The density of TiAl6Mo (P4/mmm) should come to 4.375 g/cm³, within 0.010 g/cm³. Calculations in UPET with PET-OMAD-S show at which biaxial strain in the (001) plane this happens. Runs are possible only at -3.6, -2.4, -1.2 and 0 %.

We start at 0 % and get 4.202 g/cm³. Because stretching a crystal usually lowers its density, a value that is too low calls for a step toward −2.4 %. That run yields 4.370 g/cm³. The value falls within the tolerance. No further run is needed.